**Searching among crystals with the half-Heusler structure for a prescribed maximum zone-centre phonon frequency without LO shift**

To identify which of 13 crystals with the half-Heusler structure reaches a maximum zone-centre phonon frequency without LO shift of 133.65 cm⁻¹ within 9.00 cm⁻¹, the maximum zone-centre phonon frequency without LO shift is calculated candidate by candidate with SevenNet-l3i5 as implemented in SevenNet 0.13.0.

Earlier calculations provide the volume per atom for each candidate, as summarized below.

\begin{tabular}{lr}
\hline
candidate & volume per atom (Å³) \\
\hline
HgPtSi & 19.63 \\
VRuSi & 15.33 \\
NiRuSi & 13.66 \\
YNiBi & 22.84 \\
TiNiGe & 14.84 \\
RuSiGe & 16.23 \\
RbNaSe & 36.45 \\
ZnPtSi & 16.96 \\
TiAlCo & 16.84 \\
ThPdSn & 26.26 \\
AlGaCo & 15.18 \\
CdPtSi & 19.46 \\
MnCoSb & 16.47 \\
\hline
\end{tabular}

For crystals with the half-Heusler structure, it is known from earlier results that the maximum zone-centre phonon frequency without LO shift is mostly lower where the volume per atom is larger. This relation served as a guide in the search.

A value of 108.14 cm⁻¹ is found for the first candidate, RbNaSe. To raise the result, a crystal with a smaller volume per atom is selected: ThPdSn (26.26 Å³). Its calculation yields 130.95 cm⁻¹. This crystal is therefore the one that was sought, and the search was concluded after two runs.